# Searching among crystals of space group R-3m for a given minimum direct gap

I wanted to find out which of 11 crystals of space group R-3m had a minimum direct gap of 1.487 eV, within 0.090 eV. The candidates were calculated one at a time with optB88-vdW in CP2K 2026.2.

For each candidate, the formation energy was known from earlier calculations. The values were as follows.

| candidate | formation energy (eV/atom) |
|---|---|
| CsYS2 | -2.152 |
| CsBiS2 | -0.945 |
| LaTlTe2 | -1.188 |
| LaTlSe2 | -1.502 |
| CsLuS2 | -2.100 |
| As2Te2Se | -0.092 |
| LiAlS2 | -1.491 |
| LaTlS2 | -1.729 |
| B6As | -0.167 |
| Sc4Te5Se | -1.367 |
| SnSb2Te4 | -0.179 |

Earlier results for crystals of space group R-3m showed that those with a higher formation energy mostly had a smaller minimum direct gap, and this was used to guide the choice of candidates.

The first calculation was for LaTlSe2, and the result was 2.052 eV. To bring the value down, a candidate with a higher formation energy was needed. The choice was LaTlTe2, at -1.188 eV/atom, and its result was 1.625 eV. From a straight line through the last two results, the target corresponded to a formation energy of about -1.087 eV/atom. Among the candidates left, CsBiS2 was nearest at -0.945 eV/atom. Its result was 1.535 eV. This crystal was therefore the one sought, found after three runs.